Aim: find the strain along the line at right angles to a shortest lattice vector under uniaxial stress at which GeSnS4 (single layer) has a mean nearest-neighbour distance of 2.4776 Å (tolerance 0.0010 Å). Method: PBE, run in GPAW. We are restricted to -2, -1, 0, +1 and +2 %. Any other setting cannot be run.

Began at 0 % and got 2.4736 Å.

As the value is too low and stretching a crystal usually moves its atoms apart, the search moves to +2 %. This gives 2.4849 Å.

A straight line through the last two runs reaches the target at about +0.7 %. Nearest available setting is +1 %, which gives 2.4799 Å.

Search ended without a match. The target (2.4776 Å) falls between the results for 0 % and +1 %, which are adjacent settings, yet both are outside tolerance. +1 % comes nearest with 2.4799 Å. Linear interpolation puts the target at roughly +0.6 %.

Summary of the runs above, earliest first.

\begin{tabular}{lr}
\hline
strain (\%) & mean nearest-neighbour distance (Å) \\
\hline
0 & 2.4736 \\
2 & 2.4849 \\
1 & 2.4799 \\
\hline
\end{tabular}